This search uses LDA in CP2K 2026.2 to find out at which pressure the lattice parameter a of Ni2CuSn (F-43m) comes to 5.7901 Å, within 0.0030 Å. For this, the options are 0, 1.5, 3, 4.5 and 6 GPa, with nothing outside that list.

Run one is at 0 GPa and comes out at 5.8488 Å. The value so far is too high. Since pressure usually shortens the lattice parameters, the next run uses 1.5 GPa, which gives 5.8332 Å.

The last two runs, joined by a straight line, suggest about 5.6 GPa. At 6 GPa, the nearest setting on offer, the result is 5.7900 Å. This result is within tolerance, and the search is done.